### Number of layers as a route to a target electron affinity in PbSe (Cmcm)

To find the number of layers that brings the electron affinity of PbSe (Cmcm) to 3.45 eV within 0.02 eV, runs with PBE in GPAW 26.7.0 are made at several settings. Before these calculations, the structures were relaxed with another method, rev-vdW-DF2. Runs could be performed at 1, 2, 3 and 4 layers and at no other settings.

At 2 layers, the first run yields 3.35 eV. Too low as it stands, the result leaves the direction open, so the next run is placed at 4 layers. It gives 3.52 eV.

The target lies between the results at 2 layers and 4 layers, so the next run is at 3 layers, between the two. It gives 3.46 eV. That result is within the tolerance, and no further runs were needed.

In the table that follows, the runs discussed above are given in chronological order.

\begin{tabular}{lr}
\hline
layers & electron affinity (eV) \\
\hline
2 & 3.35 \\
4 & 3.52 \\
3 & 3.46 \\
\hline
\end{tabular}